SnO2 (rutile): solving for the biaxial strain in the (001) plane at a wanted band gap

Calculations with PBE0 in VASP were used to find the biaxial strain in the (001) plane at which the band gap of SnO2 (rutile) is 3.59 eV, within 0.02 eV. Before these calculations, all crystal structures were relaxed with PBEsol. Only -3, -2, -1 and 0 % can be run, and nothing in between.

I began at 0 % and got 3.48 eV.

Too low at the extreme setting means the remaining settings are all on one side. The next run uses -2 % and returns 3.70 eV.

A straight line through the last two runs hits the target at about -1.0 %. The nearest available setting is -1 %, which gives 3.59 eV.

The target was 3.59 eV, and this result is within the tolerance, which ends the search.